Calculations with PBEsol in VASP 6.6.1 determine the strain along [0001] under uniaxial stress at which the basal-plane product of resistivity and mean free path of Al3Ni2 (P-3m1) comes to 11.670 ×10⁻¹⁶ Ω m², within 0.009 ×10⁻¹⁶ Ω m². Runs can be performed at 0, +1, +2 and +3 % and at no other setting.

First run: 0 %, with 11.563 ×10⁻¹⁶ Ω m².

The first run sat at one end of the settings and fell short of the target. Only one side is left to search, so +1 % comes next, with 11.651 ×10⁻¹⁶ Ω m².

Not far enough yet. Continuing to +2 % gives 11.698 ×10⁻¹⁶ Ω m².

The search ends without a match. Settings +1 % and +2 % are neighbours whose results bracket 11.670 ×10⁻¹⁶ Ω m², yet both fall outside the tolerance. Closest is +1 %, at 11.651 ×10⁻¹⁶ Ω m², and a straight line between the two results meets the target near +1.4 %.